Calculations with G0W0@PBE, run in VASP 6.6.1, were used to find the pressure that brings the minimum direct gap of AlH3 (R-3c) to 5.031 eV, allowing a deviation of 0.020 eV. The geometries are taken from an earlier relaxation carried out with PBEsol. Calculations for this entry are available only at 0, 1.5, 3, 4.5 and 6 GPa.

Starting at 1.5 GPa, the calculation gives 4.888 eV.

Since the result is too low and one run cannot indicate the direction, 0 GPa is tried next, with the result 4.709 eV.

A straight line through the last two runs reaches the target at about 2.7 GPa. The nearest available setting is 3 GPa, which gives 5.020 eV.

The value is close enough to the target of 5.031 eV, which ends the search after three runs.